Screening of crystals with the cubic perovskite structure for a target band gap

Which of 9 crystals with the cubic perovskite structure has a band gap of 1.88 eV, within 0.09 eV? The band gap is calculated with LDA in the unnamed code, one candidate at a time.

In the following table, the volume per atom known from earlier calculations is shown for each candidate.

```
candidate	volume per atom (Å³)
BaTiO3	12.18
RbCaH3	17.01
SrTiO3	11.45
CsSnI3	43.86
CsSnBr3	36.36
CsGeBr3	31.15
KTaO3	12.34
SrAgO3	12.53
RbAuBr3	28.67
```

In earlier results for crystals with the cubic perovskite structure, the volume per atom and the band gap mostly change in opposite directions: a larger volume per atom is accompanied by a smaller band gap. The choice of candidates follows this trend.

The search is begun with CsSnI3, for which 0.00 eV is obtained. Since the result is too low, a smaller volume per atom is required. The candidate RbAuBr3 (28.67 Å³) gives 0.00 eV. Too low a value calls for a smaller volume per atom, and SrTiO3, with 11.45 Å³, is calculated next, yielding 1.85 eV. The crystal sought is SrTiO3, with a value of 1.85 eV.